# Picking one of the crystals that contain tin by its elastic constant C13

Among 12 crystals that contain tin, find one with an elastic constant C13 of 77.1 GPa (tolerance 3.0 GPa). Calculations: PBE in VASP 6.6.1, one candidate per run.

Earlier calculations give the mean nearest-neighbour distance of each candidate:

```
candidate     structure  mean nearest-neighbour distance (Å)
TiGe2SnO6        P4/mmm                                 2.11
SnPbSe2            R-3m                                 3.05
Zn2GeSnO6            R3                                 1.97
SnPbSeS             R3m                                 2.96
PtSn3S8            R-3m                                 2.49
Si4SnC5           I-4m2                                 1.93
BaSn2PbO6        P4/mmm                                 2.24
BaSr2TiSn2O9      P-3m1                                 2.18
ZnSnPF           P4/mmm                                 2.38
Ti2SnPbO6           R-3                                 2.01
Sn3TeSe2          P-3m1                                 3.06
LaPt2Sn          P4/mmm                                 3.06
```

Among crystals that contain tin, those with a larger mean nearest-neighbour distance have mostly had a lower elastic constant C13 in earlier results. That guides which candidate to try. First up: Si4SnC5, giving 118.9 GPa. Since the value is too high, the next candidate is PtSn3S8, whose mean nearest-neighbour distance is larger (2.49 Å). Result: 19.4 GPa. A straight line through the last two results puts the target at a mean nearest-neighbour distance of about 2.17 Å. Closest among those left is BaSr2TiSn2O9 (2.18 Å), which gives 87.7 GPa. Joining the last two results by a straight line, the target falls at a mean nearest-neighbour distance of about 2.23 Å. Next is BaSn2PbO6, at 2.24 Å: 82.0 GPa. Above the target. A larger mean nearest-neighbour distance is tried with ZnSnPF (2.38 Å), which gives 38.4 GPa. The search stops here with no candidate found. Both the data so far and the guiding rule point to a mean nearest-neighbour distance between 2.24 Å and 2.38 Å. No untried crystal has one in that range. The closest after five runs was the value for BaSn2PbO6, 82.0 GPa.